This section seeks the share of Ge replaced by C that brings the bulk modulus of SiGe (zinc blende) to 208.0 GPa, within 7.0 GPa. The calculations are done with PET-OMAD-S in UPET. Within this work, runs are possible at 0, 25, 50, 75 and 100 % and at no other settings.

First, 0 % is tried, giving 76.7 GPa. Because the opening run already used the outermost setting and came out too low, the search could move in one direction only. The next run used 50 %, with the result 123.0 GPa. Moving on in the same direction, the next run is at 75 % and gives 158.7 GPa.

Since the last step did not go far enough, 100 % comes next, giving 212.8 GPa. Since this result is close enough to the target of 208.0 GPa, the search ends. Between the runs, interpolation places exactly 208.0 GPa at about 97.8 %.